We want the share of Sb replaced by P at which KMgSb (P4/nmm) has a linear thermal expansion coefficient at 300 K of 23.78 ×10⁻⁶/K, give or take 0.06 ×10⁻⁶/K. I used PET-OMAD-S in UPET to find it. At the moment the only settings I can compute are 0, 25, 50, 75 and 100 %.

Starting at 0 %, I got 26.03 ×10⁻⁶/K.

Since the first run already used a setting at the end of the range, there was nowhere to go but back. Its value had been too high. I moved to 25 %. That run gives 23.93 ×10⁻⁶/K.

The change went the right way but fell short. Going on to 75 % gives 23.27 ×10⁻⁶/K.

The target is bracketed by 25 % and 75 %. A run at 50 %, between the two, gives 23.77 ×10⁻⁶/K.

That is close enough to the target of 23.78 ×10⁻⁶/K, and I stopped there.

An interpolation between the runs places exactly 23.78 ×10⁻⁶/K near 48.4 %.